Target: a density of 5.006 g/cm³ ± 0.009 g/cm³ for GaIn3Se2S2 (R3m). Setting varied: biaxial strain in the (0001) plane. Method: PBE+D3(BJ), run in VASP. The accessible settings are limited to 0, +1, +2 and +3 %.

The search starts at +3 %, which gives 4.825 g/cm³. +2 % is chosen next, because the value is too low and stretching a crystal usually lowers its density. It gives 4.882 g/cm³. Drawing a straight line through the last two results puts the target near -0.2 %. The run at 0 %, the nearest setting, gives 5.005 g/cm³. This matches the target of 5.006 g/cm³ within the tolerance, so the search ends after three runs.

Summary of all runs, in chronological order:

```
strain (%),density (g/cm³)
3,4.825
2,4.882
0,5.005
```